# Finding the pressure that gives Ag4AsF (R-3m) a chosen lattice parameter c

The pressure is adjusted until the lattice parameter c of Ag4AsF (R-3m) lies within 0.02 Å of 15.27 Å. Each run uses PBE+D3(BJ) as implemented in CP2K. The calculations are available only at the following settings: 0, 2.5, 5 and 10 GPa.

At 0 GPa, the result is 15.50 Å. It is known that pressure usually shortens the lattice parameters. With the current value too high, this fixes the side on which the next setting lies. The run at 5 GPa gave 15.26 Å. This value is within the tolerance. The search ends after two runs.